# Screening crystals of four elements by estimated Vickers hardness

This search uses MACE-MPA-0+D3(BJ) in MACE 0.3.16 to calculate the estimated Vickers hardness of 13 crystals of four elements, one at a time, until one comes to 3.05 GPa within 0.40 GPa. The table below shows each candidate's formation energy, as found in earlier calculations.

```
candidate,formation energy (eV/atom)
Ga2In2Sb3As (Pmm2),-0.096
AlGaPN (P3m1),-0.494
Al6SbAs2P3 (Cm),-0.425
Al3In3Sb4As2 (Cm),-0.110
AlGa2SbAs2 (Imm2),-0.241
Al3In2As4P (Imm2),-0.326
Al3Ga3SbAs5 (Cm),-0.312
Al2Ga2InP5 (Pm),-0.411
AlIn2AsP2 (P3m1),-0.253
AlGa4InN6 (Cm),-0.680
Al4Ga4PN7 (Cm),-0.897
Al2Ga2Sb3P (Pm),-0.156
Al4SbAs2P (P3m1),-0.343
```

The choice is guided by a trend seen earlier for crystals of four elements: those with a higher formation energy tend to have a lower estimated Vickers hardness. Candidate one is Al3Ga3SbAs5, and it gives 4.90 GPa. Too high, so the next pick has a higher formation energy. That is Al2Ga2Sb3P, at -0.156 eV/atom, and it comes out at 4.40 GPa. Above target. Next is Ga2In2Sb3As, chosen for its higher formation energy (-0.096 eV/atom), and it gives 3.15 GPa. This is the crystal we were looking for, found after three runs.